## Looking for the pressure that gives RbCl (rock salt) the wanted linear thermal expansion coefficient at 300 K

This search looks for the pressure that brings the linear thermal expansion coefficient at 300 K of RbCl (rock salt) to 29.01 ×10⁻⁶/K (tolerance 0.70 ×10⁻⁶/K). Calculations use PET-OMAD-S in UPET. The available settings are limited to 0, 0.5, 1 and 2 GPa, and the answer must be sought among these.

First run at 2 GPa: 23.16 ×10⁻⁶/K.

First run was at the edge of the available settings, and the value fell short. That leaves only settings on one side to try. Running 1 GPa next: 29.11 ×10⁻⁶/K.

This falls within the tolerance of the target, and the search ends after two runs.